The question is which of 10 films with (100) faces has a density of states near the Fermi level of 0.583 states/eV per atom, within 0.010 states/eV per atom. I calculated the density of states near the Fermi level one candidate at a time with r2SCAN+D3(BJ)-ATM in the unnamed code. Here is the mean nearest-neighbour distance for each candidate, taken from earlier calculations:

| candidate | crystal structure | film | mean nearest-neighbour distance (Å) |
|---|---|---|---|
| ZrPd7As2(100) | I4/mmm | 6.1 Å | 2.544 |
| Ti4O5(100) | I4/m | 13.3 Å | 1.997 |
| HfTiSi3Ge(100) | C2 | 4.3 Å | 2.475 |
| TiGe2(100) | Fddd | 4.9 Å | 2.413 |
| TiIrO4(100) | Cmmm | 6.4 Å | 1.893 |
| TiAl2(100) | Cmmm | 7.8 Å | 2.735 |
| NbSiAs(100) | P4/nmm | 5.2 Å | 2.572 |
| ZrZnAgC2(100) | I-4m2 | 8.1 Å | 2.097 |
| ThCu2Si2(100) | I4/mmm | 8.2 Å | 2.487 |
| ThGaSi(100) | I-4m2 | 8.3 Å | 2.637 |

I chose the next candidate using a trend from earlier results: for films with (100) faces, a larger mean nearest-neighbour distance mostly means a higher density of states near the Fermi level.

1. The first run, on TiAl2(100), gives 0.659 states/eV per atom.
2. Since the value is too high, the next choice is ZrPd7As2(100), whose mean nearest-neighbour distance is smaller at 2.544 Å. The result is 0.584 states/eV per atom.

This is the one, and the search ends here.